The maximum zone-centre vibration frequency of SiS2 (Ibam) depends on the share of S replaced by Te. The setting at which it reaches 520.70 cm⁻¹, within 10.00 cm⁻¹, is located here by calculations with r2SCAN+D3(BJ) in VASP 6.6.1. Only the settings 0, 25, 50, 75 and 100 % are accessible to calculation.

The first run, at 0 %, gives 625.77 cm⁻¹. A value that is too high at the extreme setting used first confines the search to one side. Accordingly, the next run is made at 50 % and gives 558.99 cm⁻¹. According to a straight line through the last two points, the target lies at about 79 %. Of the available settings, 75 % is nearest. It yields 522.33 cm⁻¹. This value lies within the tolerance, so no further runs are needed.